### Screening crystals that contain germanium by bulk modulus

Using MACE-MPA-0+D3(BJ) in MACE, I calculate the bulk modulus of one candidate at a time until one of 11 crystals that contain germanium reaches 144.43 GPa, within 6.00 GPa. Earlier calculations give the formation energy of each candidate, listed in the table below.

```
candidate     structure  formation energy (eV/atom)
HfCd2GeO6            R3                      -2.176
HfIn2GeO7            Cm                      -2.281
ZrHfSiGeO8        I-4m2                      -3.080
GeC3O8               C2                      -1.200
SiGeN2O            P2_1                      -1.248
Hg2GeSnAs3P          P1                       0.061
Sr3HfGeO7          I4mm                      -3.055
Si3Ge2SnN8           Pm                      -0.626
Ge2SnS4O2            P1                      -0.763
Li2GeS3          Cmc2_1                      -1.003
Rb2Ag2SiGeO6         C2                      -1.680
```

Earlier results for crystals that contain germanium show that those with a higher formation energy mostly have a lower bulk modulus. I use this to guide my choice.

1. The first candidate is HfIn2GeO7. Its bulk modulus comes out as 109.04 GPa.
2. That is too low, so I turn to a crystal with a lower formation energy: Sr3HfGeO7, whose formation energy is -3.055 eV/atom. It gives 140.65 GPa.

So this is the crystal the search was after, and I stop here.